## Pressure needed to reach a target minimum direct gap in ZrHfSnO6 (P3m1)

Using PBE in VASP 6.6.1, we determine at which pressure the minimum direct gap of ZrHfSnO6 (P3m1) comes to 3.132 eV, within 0.008 eV. The runs were limited to 0, 2.5, 5 and 7.5 GPa, and any answer has to be chosen from among these settings.

The search starts at 0 GPa, and the value there is 3.025 eV. Run one used an extreme setting and fell short of the target. With only one direction left to try, 2.5 GPa came next and gave 3.070 eV.

A straight line through the last two runs reaches the target at about 5.9 GPa. The nearest available setting is 5 GPa, which gives 3.113 eV. Since the last step helped but fell short, we move further, to 7.5 GPa, where the value is 3.153 eV. No available setting meets the target. Of the neighbouring settings 5 GPa and 7.5 GPa, whose results bracket 3.132 eV, neither is close enough, and 5 GPa comes nearest with 3.113 eV. Linear interpolation between them puts the target at about 6.2 GPa.